# Band gap of Mg3Al2N4 (C2/c) as a function of strain along [100] under uniaxial stress

This section determines the strain along [100] under uniaxial stress for which the band gap of Mg3Al2N4 (C2/c) is 5.218 eV within 0.008 eV. All runs use r2SCAN0 in VASP. The crystal structures had been relaxed with r2SCAN before these calculations. Runs are available at -1.2, 0, +1.2 and +2.4 % and at no intermediate or further settings.

A first run at 0 % results in 5.267 eV. The result is too high. A second run at +2.4 % is needed to see the direction of the change and gives 5.204 eV. With the target between the results at 0 % and +2.4 %, a run at +1.2 % is made next and gives 5.242 eV. The results for the neighbouring settings +1.2 % and +2.4 % enclose 5.218 eV, but both miss it by more than the tolerance. The search therefore finds no suitable setting. The closest value is 5.204 eV for +2.4 %, and a straight line between the two results gives about +2.0 %.